At which strain along [001] under uniaxial stress does the volume per atom of ScAg (CsCl type) reach 20.030 Å³, within 0.007 Å³? This is answered by calculations with r2SCAN in the unnamed plane-wave code. The setting can take only the values 0, +1, +2 and +3 %, and each run uses one of these.

Starting at 0 %, the calculation gives 19.895 Å³. So far the value is too low. It is known that stretching a crystal usually gives it more volume. The search therefore moves to +1 %, with the result 19.944 Å³. From a linear estimate based on the last two runs, the target should be reached at roughly +2.8 %. The nearest available setting is +3 %, so the next run is made there. It gives 20.028 Å³. Since this value is within the tolerance, no further run is needed. In total, the search took three runs.